A search among crystals of space group Amm2 that contain arsenic for a crystal with a given Debye temperature

The question is which of 13 crystals of space group Amm2 that contain arsenic has a Debye temperature of 179.9 K, within 10.0 K. We calculate the Debye temperature for one candidate at a time, with SevenNet-l3i5 in SevenNet 0.13.0.

For each candidate, the mean nearest-neighbour distance is known from previous calculations, as listed here.

| candidate | mean nearest-neighbour distance (Å) |
|---|---|
| Al4As3P | 2.431 |
| In3AuAs3P | 2.556 |
| B4AsP3 | 1.979 |
| Ba2AlAs | 3.094 |
| Al4AsP3 | 2.390 |
| Sc2AlGaAs4 | 2.552 |
| AlIn3As3P | 2.539 |
| K4Ag2SbAs | 3.058 |
| Mg14SiAs | 2.972 |
| Al10GaInAs12 | 2.489 |
| Al2In2As3P | 2.500 |
| Al3InAs3P | 2.460 |
| In4As3P | 2.635 |

The choice is guided by earlier results for crystals of space group Amm2 that contain arsenic. In those, crystals with a larger mean nearest-neighbour distance mostly show a lower Debye temperature. We start with In4As3P and obtain a Debye temperature of 232.9 K. We are above the target and go to a larger mean nearest-neighbour distance: the calculation for Mg14SiAs, with a mean nearest-neighbour distance of 2.972 Å, yields 233.8 K. Contrary to the rule of thumb, Mg14SiAs took us further from the target. The mean nearest-neighbour distance evidently does not decide everything, and the search goes on. We are above the target and go to a larger mean nearest-neighbour distance: the calculation for Ba2AlAs, with a mean nearest-neighbour distance of 3.094 Å, yields 181.9 K. This crystal is therefore the one we were looking for, and the search ends after three runs.